To find which of 10 crystals of three elements reaches an elastic constant C11 of 123.5 GPa (within 10.0 GPa), candidates were run one by one with PET-OMat-S+D3(BJ) in UPET 0.3.1. Known values of the mean nearest-neighbour distance, from earlier calculations, are as follows.

| candidate | structure | mean nearest-neighbour distance (Å) |
|---|---|---|
| Y2In3N5 | R-3m | 2.37 |
| Zn2SeS | P-4m2 | 2.37 |
| Cd4TeS3 | P-4m2 | 2.58 |
| LiAlC | half-Heusler | 2.10 |
| MgSc2Se4 | R-3m | 2.54 |
| KMnF3 | cubic perovskite | 2.29 |
| MgCdSe2 | R3m | 2.59 |
| TaFeSb | half-Heusler | 2.55 |
| GaInS2 | P6_3mc | 2.45 |
| BiSbSe2 | P3m1 | 2.89 |

Within crystals of three elements, the mean nearest-neighbour distance and the elastic constant C11 have tended to move in opposite directions: those with a larger mean nearest-neighbour distance mostly have a lower elastic constant C11. This informs the choice.

BiSbSe2 was calculated first and gives 70.5 GPa.

With the result too low, the search moves to Cd4TeS3, whose mean nearest-neighbour distance is 2.58 Å, a smaller value. It yields 80.1 GPa.

That is too low, so a crystal with a smaller mean nearest-neighbour distance is next: MgSc2Se4, with a mean nearest-neighbour distance of 2.54 Å. It gives 53.9 GPa.

Against expectation, MgSc2Se4 lands further from the target. Mean nearest-neighbour distance alone does not decide the outcome, and the search goes on. Since the result falls short, GaInS2 is chosen for its smaller mean nearest-neighbour distance of 2.45 Å. Result: 81.1 GPa.

The next choice follows a straight line through the last two results, which reaches the target at a mean nearest-neighbour distance near 2.31 Å. Nearest remaining is KMnF3 (2.29 Å), with 119.8 GPa.

Target of 123.5 GPa met. This crystal is the one the search was after.